Strain along [001] under uniaxial stress and the transverse strain of YRu2P2 (I4/mmm)

At which strain along [001] under uniaxial stress does the transverse strain of YRu2P2 (I4/mmm) reach 0.411 %, within 0.040 %? Calculations with PBEsol in VASP 6.6.1 answer this question. For this search, the permitted settings are -2, -1, +1 and +2 % and no others.

The search begins at +1 %, which gives -0.200 %. So far the value is too low. Since a crystal that is stretched in one direction usually shrinks across it, the next setting lies on the side that corrects this, and -1 % gives 0.211 %. Drawing a straight line through the last two results puts the target near -2.0 %, so the next run is at -2 %. It gives 0.435 %. This lies within the tolerance, and the search ends here.